For 11 crystals that contain oxygen I look for a density of 6.6 g/cm³, allowing 0.2 g/cm³. The density is calculated in VASP with PBE, one candidate after another.

The table below gives the known mean atomic mass of all candidates.

```
candidate  structure  mean atomic mass (u)
LiO2        fluorite                    13
MnO         P6_3/mmc                    35
La3YO2        P4/mmm                    90
MgZn3O4        Pm-3m                    36
PrScO           Immm                    67
LiTa3O4         Cmmm                    77
Sn3O2         P4/nmm                    78
Al3O2         P4/mmm                    23
Mg5ZnO6           C2                    24
HfSiO4         Fm-3m                    45
Sb5O           F-43m                   104
```

The choice is guided by a trend seen earlier for crystals that contain oxygen. Where the mean atomic mass is higher, the density is mostly higher as well.

1. For Al3O2, the first candidate, the result is 2.2 g/cm³.
2. That is too low, so I turn to a crystal with a higher mean atomic mass: La3YO2, whose mean atomic mass is 90 u. It gives 6.7 g/cm³.

This crystal meets the target of 6.6 g/cm³, so the search ends here.